This section finds the pressure at which Ta2NbVN4 (P3m1) has a density of 9.608 g/cm³, within 0.010 g/cm³. The runs use PET-OMAD-S in UPET 0.3.1. Runs are available only at 0, 1.5, 3, 4.5 and 6 GPa.

A first run is made at 0 GPa. The result is 9.555 g/cm³. So far the value is too low. It is known that pressure raises the density. The search therefore moves to 3 GPa, which gives 9.674 g/cm³. A straight line through the last two points crosses the target at about 1.3 GPa. The run at 1.5 GPa, the nearest setting, gives 9.615 g/cm³. That is within the tolerance, so no further run is needed.